Among 13 single layers, I looked for one with a minimum direct gap of 2.3 eV, within 0.1 eV, calculating the minimum direct gap with WC in Quantum ESPRESSO 7.5 for one candidate at a time. Earlier calculations provide the mean nearest-neighbour distance for all of the candidates, which I list here.

```
candidate  mean nearest-neighbour distance (Å)
InI3                                    2.9218
GeO                                     2.0752
BiSbTe2Se                               3.0010
Ga2SeS                                  2.3967
Bi2Se3                                  2.8857
In2SeS                                  2.5823
SbAsTe2Se                               2.8733
Bi2S3                                   2.7711
Al2SeS                                  2.3824
WMoSe4                                  2.5232
InSbTe2Se                               2.9175
ScSbTe2Se                               2.8734
ZrHfTiSe6                               2.5843
```

Earlier results for single layers show that those with a larger mean nearest-neighbour distance mostly have a smaller minimum direct gap. I used this to guide the choice of candidates. Starting with InI3, I obtained a minimum direct gap of 1.9 eV. As the value was too low, I moved to Bi2S3, whose mean nearest-neighbour distance of 2.7711 Å is smaller. It gave 1.4 eV. Contrary to the rule of thumb, Bi2S3 moved the result away from the target. The mean nearest-neighbour distance clearly does not decide the matter alone, and the search went on. As the value was too low, I moved to Ga2SeS, whose mean nearest-neighbour distance of 2.3967 Å is smaller. It gave 2.4 eV. This is the crystal sought. The search took three runs in total.